## Target band gap on the k-point mesh among crystals that contain iron

The question here is which of 13 crystals that contain iron has a band gap on the k-point mesh of 1.6 eV, to within 0.1 eV. We calculate the band gap on the k-point mesh for one candidate at a time with PBE+U in VASP 6.6.1. Gaps under 0.1 eV are given as zero.

Earlier calculations provide the formation energy for every candidate, shown here.

```
candidate,structure,formation energy (eV/atom)
BaNaFeO3,Cmce,-2.16
Li4Ti5Fe3O16,Cm,-2.80
GdFeCo3C,P6/mmm,-0.16
Cs2Rb4Fe2O5,C2/m,-1.45
NaTi3FeO8,Cm,-3.01
BaFeRhO4,Pmmn,-1.95
V9FeO15F5,Amm2,-2.57
SrHoFe2O5,P4/nmm,-2.59
Na2InFeF7,Imma,-2.85
Gd3Fe2Pt5Sb4,C2/m,-0.69
Cs4BaFe3F12,R-3m,-3.00
YFeNiO4,P-1,-2.37
Rb2MgFeF6,R-3m,-3.15
```

In earlier work on crystals that contain iron, the band gap on the k-point mesh has generally been smaller where the formation energy is higher, so we pick candidates with that in mind.

The search begins with SrHoFe2O5, giving 0.9 eV.

The result is too low. Choosing a lower formation energy, we take Rb2MgFeF6, whose formation energy is -3.15 eV/atom, and get 3.8 eV.

The last two results, taken on a straight line, reach the target at a formation energy of approximately -2.73 eV/atom. The candidate closest to this value is Li4Ti5Fe3O16 (-2.80 eV/atom), for which the result is 1.6 eV.

That matches the target of 1.6 eV, and the search stops after three runs.